Which of 10 crystals that contain silicon reaches a maximum zone-centre phonon frequency without LO shift of 752 cm⁻¹, within 20 cm⁻¹, is settled by calculation. With LDA in GPAW, the candidates are treated one at a time.

The following table gives, for each candidate, the mean nearest-neighbour distance obtained in earlier calculations.

```
candidate,mean nearest-neighbour distance (Å)
HfSi (Cmmm),2.70
ZrSiC2 (P3m1),1.97
CaSi2 (CdI2 type),2.57
VSiGe (I4mm),2.56
LiZrSiP (P4/nmm),2.52
TiSiC2 (P3m1),1.90
Y2Ni2SiTe (R3m),2.56
HfSiC2 (P-4m2),1.98
Si5Sn3 (P-4m2),2.50
TiNiSi (half-Heusler),2.37
```

In earlier results for crystals that contain silicon, the crystals whose mean nearest-neighbour distance is larger mostly have a maximum zone-centre phonon frequency without LO shift that is lower. This trend guides the choice. Starting with Si5Sn3, we find a maximum zone-centre phonon frequency without LO shift of 429 cm⁻¹. The value falls short, so we pick HfSiC2, whose mean nearest-neighbour distance is smaller at 1.98 Å. It yields 759 cm⁻¹. Its result lies within the tolerance of the target, so this is the crystal sought, found after two runs.